Calculations with HSE06 in the unnamed code were performed for one candidate at a time, to identify which of 11 crystals that contain selenium has a band gap of 3.49 eV within 0.10 eV. The mean atomic mass of each candidate, known beforehand, is listed below.

| candidate | structure | mean atomic mass (u) |
|---|---|---|
| Zn2SeS | P-4m2 | 60.45 |
| TiSe2 | CdI2 type | 68.60 |
| MgSe | P6_3mc | 51.64 |
| MgHgSe2 | P-4m2 | 95.71 |
| MgSe | F-43m | 51.64 |
| MgSe | wurtzite | 51.64 |
| BeSe | zinc blende | 43.99 |
| PbSe | zinc blende | 143.09 |
| GeSe | rock salt | 75.80 |
| MgSe | zinc blende | 51.64 |
| Li2Se | antifluorite | 30.95 |

Within crystals that contain selenium, earlier results link a higher mean atomic mass to a smaller band gap in most cases. The candidates were chosen on this basis.

The first candidate is TiSe2, with a band gap of 0.00 eV.

The result is too low. The next candidate, BeSe, has a lower mean atomic mass (43.99 u) and gives 3.50 eV.

With this result within the tolerance, the search is complete. It required two runs.